The question is which of the 10 crystals that contain magnesium reaches a minimum direct gap of 3.3 eV within 0.2 eV. Each candidate gets its own calculation with HSE06@PBE in GPAW. The structures were not relaxed with the method used here. They were relaxed with PBE first. The candidates and their known mean atomic mass are as follows:

```
candidate   structure  mean atomic mass (u)
SrMg2Bi2        P-3m1                 110.8
Sr2MgTeO6       Fm-3m                  42.3
MgNb2O6          Cmmm                  34.0
SrMgSO            R3m                  40.0
MgF2             Pa-3                  20.8
BaMg2P2         P-3m1                  49.6
MgZnO2          I-42d                  30.4
MgSiO3           Pnma                  20.1
MgMoPb2O6        I4/m                  63.1
Mg3Zn2CdS6       P3m1                  42.4
```

Among crystals that contain magnesium, those with a higher mean atomic mass mostly have a smaller minimum direct gap. Earlier results show this. The search uses it.

MgZnO2 goes first and gives 3.7 eV. The value is too high. So the next pick is MgNb2O6, whose mean atomic mass is higher, at 34.0 u. It gives 4.2 eV. Against the rule of thumb, MgNb2O6 moved the result further from the target. The mean atomic mass alone does not settle it. The search continues. To bring the result down, a crystal with a higher mean atomic mass is chosen, namely Mg3Zn2CdS6 at 42.4 u, and it yields 2.9 eV. By a straight line through the last two results, the target lies near a mean atomic mass of 39.8 u. SrMgSO comes closest among the rest (40.0 u) and gives 3.3 eV. This crystal is the one sought. No further candidates need checking.